Matching a target maximum zone-centre phonon frequency without LO shift within crystals that contain indium

Which of these 11 crystals that contain indium reaches a maximum zone-centre phonon frequency without LO shift of 486.6 cm⁻¹ (within 20.0 cm⁻¹)? We check one candidate after another with MACE-MPA-0 calculations in MACE. The table below lists the mean nearest-neighbour distance for each candidate, as found in earlier calculations.

```
candidate    structure  mean nearest-neighbour distance (Å)
GaInSbAs        P222_1                                 2.62
In4CoAu           R-3m                                 2.68
AlIn2P2N          P3m1                                 2.30
ScGaInAs3         I4mm                                 2.67
Na7InO4           Cmmm                                 2.34
InGe2Sb3Se8       C222                                 2.81
ScInCu2O4         C2/m                                 1.93
In2CN             R-3m                                 2.37
AlInB2N4         P-4m2                                 1.74
YIn2N3            Immm                                 2.36
Al3In2Sb4As       Imm2                                 2.67
```

To choose among the candidates, we lean on earlier results for crystals that contain indium. In those, a larger mean nearest-neighbour distance mostly came with a lower maximum zone-centre phonon frequency without LO shift.

Starting with ScInCu2O4, we get 635.3 cm⁻¹. Too high, so the next candidate should have a larger mean nearest-neighbour distance. We take AlIn2P2N (2.30 Å) and get 495.6 cm⁻¹. This crystal meets the target of 486.6 cm⁻¹ within the tolerance, and the search ends.